**GaIn3Te2Se2 (Cm): finding the right strain along [100] under uniaxial stress for a target volume per atom**

Take GaIn3Te2Se2 (Cm). Which strain along [100] under uniaxial stress gives it a volume per atom of 30.94 Å³, to within 0.01 Å³? We'll find out by running PBE+D3(BJ) in GPAW. Runs are possible at -1.5, -1, -0.5 and 0 %. That's the full list.

First run: 0 %. Result: 31.03 Å³.

Our value is too high. Because stretching a crystal usually gives it more volume, the next step is -0.5 %. It gives 30.94 Å³.

That is close enough to 30.94 Å³. The search is done after two runs.